Search over biaxial strain in the (001) plane for HfO2 (Pnma). Target band gap: 4.009 eV within 0.006 eV. Each run is an r2SCAN calculation in the unnamed code. The available settings are -2.4, -1.2, 0, +1.2 and +2.4 %. No others can be run.

Run 1, at 0 %: 3.975 eV. This is too low. One run does not show which way to go, so a second run is made at +1.2 %. It gives 4.006 eV. The target was 4.009 eV. This result is within the tolerance. No further runs are needed.